The task is to find the biaxial strain in the (010) plane at which Nb3V2CN4 (Amm2) has a volume per atom of 10.803 Å³, within 0.030 Å³. Each trial is an r2SCAN calculation in VASP. We are restricted to the settings 0, +1.5, +3 and +4.5 %, since runs are possible at these and at no others.

We begin at 0 % and obtain 10.094 Å³. As the current value is too low and stretching a crystal usually gives it more volume, the search moves to +3 %. This gives 10.543 Å³.

A straight line through the last two runs reaches the target at about +4.7 %. The nearest available setting is +4.5 %, which gives 10.790 Å³. We are within the tolerance, so the search is complete.